### A search over biaxial strain in the (001) plane for a target in-plane stress in CuSn3O4 (P4mm)

We want to find the biaxial strain in the (001) plane at which CuSn3O4 (P4mm) has an in-plane stress of -3.4 GPa, to within 0.3 GPa. The calculations are done with PBE+D3(BJ) in VASP 6.6.1. No settings other than -1.6, -0.8, +0.8 and +1.6 % can be used for a run.

At -0.8 %, the first calculation gives -1.6 GPa. Known from physics: more stretching needs more tensile stress. With the current value too high, the search moves to -1.6 % and obtains -3.3 GPa. Since this value is within the tolerance, we stop here, after two runs.